Sought: the biaxial strain in the (0001) plane that gives SiGe (wurtzite) a mean nearest-neighbour distance of 2.4182 Å ± 0.0010 Å. Method: PBEsol. Program: Quantum ESPRESSO. Calculations are available only at 0, +1, +2 and +3 %.

The first run, at +2 %, gives 2.4161 Å. The result is too low. The next setting, +3 %, was taken on the side indicated by the fact that stretching a crystal usually moves its atoms apart. It gave 2.4185 Å.

This is within the tolerance of the target, and the search ends. The setting for exactly 2.4182 Å, interpolated from the runs, is about +2.88 %.